# A search among crystals that contain rhodium for a chosen basal-plane thermal expansion coefficient at 300 K

The question was which of 8 crystals that contain rhodium had a basal-plane thermal expansion coefficient at 300 K of 10.30 ×10⁻⁶/K, within 0.20 ×10⁻⁶/K. The basal-plane thermal expansion coefficient at 300 K was calculated with PBEsol in VASP, one candidate at a time.

The table below lists the shear modulus of the candidates, taken from earlier calculations.

| candidate | structure | shear modulus (GPa) |
|---|---|---|
| LiRhO2 | R-3m | 51.24 |
| TiAlRhRu | P4mm | 109.00 |
| Al3PtRhRu | P4mm | 100.23 |
| RhBi | NiAs type | 48.00 |
| NiRh3 | P-6m2 | 105.55 |
| Al3Rh | P-6m2 | 33.28 |
| RhRu | P-3m1 | 154.14 |
| AlRh | NiAs type | 75.10 |

Among crystals that contain rhodium, a higher shear modulus had mostly gone with a smaller basal-plane thermal expansion coefficient at 300 K in earlier results. The choice of candidates followed this trend.

For TiAlRhRu, the first candidate, the basal-plane thermal expansion coefficient at 300 K was 7.02 ×10⁻⁶/K.

The result fell short of the target, and a candidate with a lower shear modulus was chosen, AlRh at 75.10 GPa. This gave 13.21 ×10⁻⁶/K.

A straight line through the two most recent results met the target at a shear modulus of about 91.04 GPa. Since Al3PtRhRu came nearest with 100.23 GPa, it was taken next and gave 10.22 ×10⁻⁶/K.

It was thus the crystal that had been looked for, with a result matching the target of 10.30 ×10⁻⁶/K.